The task was to find the biaxial strain in the (001) plane at which the density of Si2GeO6 (C222) reached 2.86 g/cm³, within 0.01 g/cm³. This was determined with PBEsol calculations in VASP 6.6.1. No runs could be made outside the settings -3, -1.5, 0, +1.5 and +3 %.

A first calculation at +1.5 % returned 2.80 g/cm³.

The last result was too low. The next setting, 0 %, was chosen on the side indicated by the fact that stretching a crystal usually lowers its density. It gave 2.83 g/cm³.

A straight-line estimate through the last two results gave roughly -1.5 %. Rounded to the nearest available setting, -1.5 %, this yielded 2.86 g/cm³.

This satisfied the target value, 2.86 g/cm³, within the tolerance. The search was stopped after three runs.